Which of the crystals that contain phosphorus meets a target band gap

Calculations with G0W0@PBE in VASP search 8 crystals that contain phosphorus for a band gap of 1.24 eV, within 0.20 eV, one candidate at a time. Before these calculations, the crystal structures had been relaxed with PBEsol.

For every candidate, the mean atomic mass is available beforehand and appears in the table below.

| candidate | structure | mean atomic mass (u) |
|---|---|---|
| Li2Mg2AsP | P-4m2 | 28 |
| LiZnPO4 | I-4 | 24 |
| Al4SbAs2P | P-42m | 51 |
| AlPO4 | I-4 | 20 |
| AlGa3As2P2 | Cmm2 | 56 |
| Al2AsP | Pmn2_1 | 40 |
| Al4AsP3 | Amm2 | 34 |
| In3AsP2 | Imm2 | 80 |

Earlier results for crystals that contain phosphorus show that those with a higher mean atomic mass mostly have a smaller band gap, and this guides the choice of the next candidate. We begin with Li2Mg2AsP and obtain 1.98 eV. Too high, so we pick a crystal with a higher mean atomic mass. The choice is Al4AsP3, at 34 u, which gives 2.05 eV. Against expectation, Al4AsP3 lands further from the target. The mean atomic mass alone does not govern the result, so we keep searching. To bring the result down, the next candidate is Al2AsP, whose mean atomic mass of 40 u is higher. It gives 2.42 eV. For Al2AsP, the value moves the wrong way despite its mean atomic mass, which shows the limits of the rule of thumb. The search continues. To bring the result down, the next candidate is Al4SbAs2P, whose mean atomic mass of 51 u is higher. It gives 1.17 eV. This matches the target of 1.24 eV, and the search stops after four runs.